The goal is a band gap of 7.03 eV, within 0.30 eV, found among 11 crystals that contain calcium. The band gap of each candidate is calculated in turn with PBE in FLEUR. The geometries used here had been relaxed with PBEsol first. The mean atomic mass of each candidate is known in advance and listed here.

```
candidate,mean atomic mass (u)
CaLiPb2 (F-43m),115
Ca2HfPbO6 (I4/m),56
Ca3MgF8 (Pm-3m),25
SrCa2F6 (I4/mmm),31
CaZnO2 (I4_1/amd),34
Ca2ZrSnO6 (Fm-3m),39
CaTe (P6_3/mmc),84
CaAl2 (I4/mmm),31
CaCd2 (I4/mmm),88
Ca6GeSnO2 (P4/mmm),46
Ca3NbO4 (Pm-3m),35
```

In earlier results for crystals that contain calcium, the band gap was mostly smaller where the mean atomic mass was higher. This helps decide which candidate to try.

First up is CaTe, with a band gap of 1.88 eV.

The last result sits below the target. Next comes SrCa2F6, with its lower mean atomic mass of 31 u, and it gives 7.15 eV.

Found it after two runs. The search ends.